To find a crystal with a band gap of 1.2 eV, within 0.1 eV, candidates from a set of 13 crystals that contain indium are calculated one by one. The calculations use PBEsol in SIESTA.

The table below lists the volume per atom of each candidate, taken from earlier calculations.

| candidate | structure | volume per atom (Å³) |
|---|---|---|
| KInF4 | I-4m2 | 16.75 |
| Cs2InAgCl6 | Fm-3m | 28.33 |
| In8AuSb | C222 | 26.09 |
| InAu5 | R32 | 17.81 |
| K2InAs | P6_3/mmc | 31.82 |
| InAgTeS | I2_12_12_1 | 28.47 |
| Sc2AlInN4 | Cm | 10.93 |
| ScIn3B2N6 | Cm | 11.73 |
| Ga2InAs2P | P3m1 | 24.11 |
| TaInO4 | P2/c | 12.18 |
| AlIn6As2P5 | I4mm | 21.06 |
| AlInP2 | Pmc2_1 | 23.10 |
| In2SbAs | P3m1 | 31.69 |

Among crystals that contain indium, earlier results suggest that the band gap mostly falls as the volume per atom rises. The search uses this to choose the next candidate. The search starts with In8AuSb, whose band gap turns out to be 0.0 eV. The last result is too low, so a crystal with a smaller volume per atom is next: InAu5, whose volume per atom is 17.81 Å³. It gives 0.0 eV. To bring the result up, the search picks a crystal with a smaller volume per atom: ScIn3B2N6 (11.73 Å³). It gives 0.5 eV. That is below the target. The next candidate therefore has a smaller volume per atom: Sc2AlInN4, at 10.93 Å³, which gives 1.2 eV. With this result the search is complete. It took four runs in total.